For Au4NCl (I-4m2), the lattice parameter c is to be brought to 4.34 Å, within 0.01 Å, by choosing the pressure. Calculations with PET-OMAD-S in UPET at different settings settle the question. Here the available settings are 0, 4, 8 and 16 GPa, and results exist for no others.

We begin at 4 GPa and obtain 4.28 Å. The result up to now is too low. It is known that pressure usually shortens the lattice parameters, so the setting should be changed in that sense, and we therefore try 0 GPa, obtaining 4.34 Å. This is within the tolerance, so the search ends here after two runs.